### Finding the biaxial strain in the (10-10) plane that gives NaZr2BiO6 (R3) a chosen in-plane stress

The task is to find the biaxial strain in the (10-10) plane at which NaZr2BiO6 (R3) has an in-plane stress of -4.4 GPa, within 0.4 GPa, using PBEsol in GPAW 26.7.0. Calculations are available only at -2, -1, +1 and +2 %.

The search starts at +1 %, which gives 1.9 GPa. -2 % comes next and gives -4.2 GPa. It was chosen because the value so far is too high and more stretching needs more tensile stress. This meets the target of -4.4 GPa within the tolerance after two runs.